We seek the biaxial strain in the (0001) plane at which Sc3Al2N5 (R-3m) has a band gap of 0.442 eV, within 0.002 eV. The answer comes from revTPSS calculations in VASP. The geometries come from an earlier relaxation with PBEsol. The calculations can be done at -4.5, -3, -1.5 and 0 % only.

We start at 0 %. The result is 0.447 eV.

The search started from an extreme setting. That run gave a value that was too high. All remaining settings therefore lie on one side. The next choice was −3 %, which gave 0.389 eV.

The target falls between the values at −3 % and 0 %. A run at −1.5 %, in between, gives 0.443 eV.

This meets the target of 0.442 eV within the tolerance. The search ends after three runs.

The runs are collected below in the order in which they were done.

| strain (%) | band gap (eV) |
|---|---|
| 0 | 0.447 |
| −3 | 0.389 |
| −1.5 | 0.443 |